Searching films with (001) faces that contain carbon for a specified density of states near the Fermi level

The aim is to identify, among 12 films with (001) faces that contain carbon, a crystal whose density of states near the Fermi level is 0.363 states/eV per atom within 0.020 states/eV per atom. Candidates are calculated sequentially with r2SCAN, using VASP.

The candidates and their mean nearest-neighbour distance, known from earlier calculations, are as follows.

| candidate | crystal structure | film | mean nearest-neighbour distance (Å) |
|---|---|---|---|
| TaC(001) | rock salt | 4.4 Å | 2.146 |
| HfC(001) | – | 12 Å, Hf at the surface | 2.271 |
| Hf3Nb2C5(001) | – | 12 Å, Nb at the surface | 2.193 |
| HfTa2C3(001) | I4/mmm | 20.2 Å | 2.205 |
| PaC2(001) | I4/mmm | 6.1 Å | 1.656 |
| VC(001) | rock salt | 16.5 Å | 2.028 |
| Nb3CN2(001) | Immm | 9.4 Å | 2.124 |
| Ta2NbC3(001) | Cmcm | 6.7 Å | 2.157 |
| Hf2TaC3(001) | Immm | 14.5 Å | 2.220 |
| Zr2TaC2N(001) | I4/mmm | 13.7 Å | 2.195 |
| Zr2Hf3C5(001) | – | 12 Å, Zr at the surface | 2.288 |
| LaC2(001) | I4/mmm | 6.5 Å | 1.693 |

Among films with (001) faces that contain carbon, a larger mean nearest-neighbour distance has in earlier results mostly gone with a lower density of states near the Fermi level, and the choice is made accordingly.

1. The search begins with PaC2(001), which gives 1.292 states/eV per atom.
2. With the value too high, the next choice is Zr2Hf3C5(001), whose mean nearest-neighbour distance of 2.288 Å is larger. The calculation gives 0.132 states/eV per atom.
3. A straight line through the last two results places the target at a mean nearest-neighbour distance of about 2.162 Å. Of the remaining candidates, Ta2NbC3(001) comes closest, at 2.157 Å, and gives 0.313 states/eV per atom.
4. The last two results, taken on a straight line, reach the target at a mean nearest-neighbour distance of approximately 2.121 Å. The candidate closest to this value is Nb3CN2(001) (2.124 Å), for which the result is 0.454 states/eV per atom.
5. As the result lies above the target, TaC(001) is chosen next for its larger mean nearest-neighbour distance of 2.146 Å. It yields 0.334 states/eV per atom.

The search concludes with no crystal identified. By the guiding rule and the values obtained in five runs, the mean nearest-neighbour distance of the wanted crystal should lie between 2.124 Å and 2.146 Å. Among the candidates not yet tried, none has a mean nearest-neighbour distance in that range. Of the results, TaC(001) came closest, at 0.334 states/eV per atom.